To find the strain along [100] under uniaxial stress that gives SrClF (P4/nmm) a volume per atom of 19.558 Å³ (within 0.020 Å³), I ran a series of PBEsol calculations in VASP 6.6.1. Of all the settings one might want, only -1.5, 0, +1.5 and +3 % can actually be computed.

A first run at 0 % comes out at 19.299 Å³. Here it helps to recall that stretching a crystal usually gives it more volume. The value is currently too low, so the next run uses +3 % and gives 19.550 Å³. That counts as a match for the target, and the search is finished after two runs.